A crystal with a minimum direct gap of 3.07 eV (tolerance 0.30 eV) is sought among 11 crystals that contain oxygen. Each candidate is calculated in turn, using DD-PBE0 in VASP. Prior to these calculations, all structures had been relaxed with PBEsol.

Candidates and their mean atomic masses, known in advance:

<table>
<tr><th>candidate</th><th>mean atomic mass (u)</th></tr>
<tr><td>Ba2BiSbO6 (R-3)</td><td>70.1</td></tr>
<tr><td>Ba2HfTiO6 (Fm-3m)</td><td>59.7</td></tr>
<tr><td>SiO2 (I-42d)</td><td>20.0</td></tr>
<tr><td>Si3GeO8 (Cmmm)</td><td>23.7</td></tr>
<tr><td>Ba2ZrTiO6 (Fm-3m)</td><td>51.0</td></tr>
<tr><td>Ba2TiPbO6 (Fm-3m)</td><td>62.6</td></tr>
<tr><td>SiO2 (P3_221)</td><td>20.0</td></tr>
<tr><td>Ca2NiPtO6 (P-3m1)</td><td>43.0</td></tr>
<tr><td>ZrSi3O8 (Cmmm)</td><td>25.3</td></tr>
<tr><td>Sr2NiPtO6 (P-3m1)</td><td>52.5</td></tr>
<tr><td>KTlO (C2/m)</td><td>86.5</td></tr>
</table>

Previous results show that, for crystals that contain oxygen, the mean atomic masses and minimum direct gaps mostly move in opposite directions: a higher mean atomic mass goes with a smaller minimum direct gap. The choice was made accordingly. First run, SiO2 (P3_221): minimum direct gap 10.35 eV. Since the result is too high, Ba2BiSbO6 follows, its mean atomic mass being higher at 70.1 u. It gives 4.18 eV. Linear estimate: mean atomic mass about 79.1 u. The closest remaining candidate is KTlO, at 86.5 u. Result: 2.94 eV. This result meets the target of 3.07 eV, so the crystal sought has been found, after three runs.